## Mean nearest-neighbour distance of Hf3TiO8 (P2/m) as a function of pressure

For Hf3TiO8 (P2/m), we look for the pressure at which the mean nearest-neighbour distance equals 2.045 Å within a tolerance of 0.001 Å. The answer is found by running PBE calculations in GPAW 26.7.0 at several settings. The settings available for runs are 0, 1.5, 3 and 6 GPa, and each run uses exactly one of them.

A first calculation at 0 GPa returns 2.050 Å. The result up to here was too high. Given that pressure usually brings the atoms closer together, the appropriate next setting was 3 GPa, and it gave 2.041 Å. A straight line through the last two runs reaches the target at about 1.7 GPa. The nearest available setting is 1.5 GPa, and the run there gives 2.045 Å. That result lies close enough to the target of 2.045 Å, and no further runs were needed.